This search asks at which strain along [010] under uniaxial stress Pb3TeSe2 (Immm) reaches a minimum direct gap of 0.383 eV, within 0.007 eV. GPAW 26.7.0 with PBE supplies the values. Only the settings -2.4, -1.6, -0.8 and 0 % are available for a run, and the search stays within them.

We start at 0 % and obtain 0.403 eV. The search starts at the end of the available range, but the value there is too high. As a result, every remaining candidate lies on one side, and -1.6 % comes next. It yields 0.322 eV.

The target falls between the values at -1.6 % and 0 %. We therefore choose -0.8 %, between the two, and get 0.366 eV. Since 0.383 eV falls between the results of the adjacent settings -0.8 % and 0 %, and both lie outside the tolerance, no setting succeeds. The nearest is -0.8 % with 0.366 eV. A linear estimate puts the target at roughly -0.43 %.